**Matching a required minimum direct gap within a set of crystals of space group C2/c**

Calculations with PBEsol in VASP 6.6.1 were run on one candidate at a time to find which of 10 crystals of space group C2/c had a minimum direct gap of 1.55 eV, within 0.10 eV.

Values of mean nearest-neighbour distance for each candidate, taken from earlier calculations, were as follows.

\begin{tabular}{lr}
\hline
candidate & mean nearest-neighbour distance (Å) \\
\hline
Ga2O3 & 1.86 \\
Cd2As3I & 2.59 \\
Sc2AlN3 & 2.12 \\
Al2O3 & 1.79 \\
SrAl4O7 & 1.81 \\
BaS2 & 2.44 \\
In2O3 & 2.09 \\
Ca2In2O5 & 2.15 \\
MnCrCdO4 & 1.96 \\
SnSeO4 & 1.81 \\
\hline
\end{tabular}

For crystals of space group C2/c, earlier results indicated that minimum direct gap mostly fell as mean nearest-neighbour distance rose, with a larger mean nearest-neighbour distance giving a smaller minimum direct gap. Candidates were chosen accordingly. The first calculation, for Cd2As3I, gave 1.08 eV. The value was too low. The search moved to a smaller mean nearest-neighbour distance with BaS2 (2.44 Å), which gave 1.54 eV. This crystal was accepted as the one sought, which ended the search.